Screening of crystals that contain niobium by formation energy

This section looks for a formation energy of -0.1915 eV/atom, to within 0.0400 eV/atom, among 12 crystals that contain niobium. The formation energy of each candidate is computed separately with PET-OMat-S in UPET 0.3.1. The mean nearest-neighbour distance of each candidate, known from earlier calculations, is listed below.

\begin{tabular}{lr}
\hline
candidate & mean nearest-neighbour distance (Å) \\
\hline
LiNbN2 (R-3m) & 2.162 \\
Nb2InC (P6\_3/mmc) & 2.414 \\
TiNb2CoCu6 (P4mm) & 2.521 \\
NbCo6Mo (P-6m2) & 2.496 \\
Nb6PdPt (P4/mmm) & 2.835 \\
Nb2CrWN4 (Amm2) & 2.166 \\
ZrNbCN (P3m1) & 2.259 \\
Ta2NbCrN4 (P3m1) & 1.959 \\
NbVW2Si4Ge4 (Pmma) & 2.638 \\
Sc2TiNbAg4 (Pmm2) & 2.894 \\
NbIr (P4/mmm) & 2.817 \\
Hf2NbCN2 (Imm2) & 2.240 \\
\hline
\end{tabular}

Since earlier results for crystals that contain niobium mostly pair a larger mean nearest-neighbour distance with a higher formation energy, the candidates are chosen accordingly. The search begins with ZrNbCN. Its formation energy is -1.0528 eV/atom. The result falls short of the target. The next candidate therefore has a larger mean nearest-neighbour distance: Nb6PdPt (2.835 Å), which gives -0.2008 eV/atom. This result lies within the tolerance, so this crystal is the one looked for.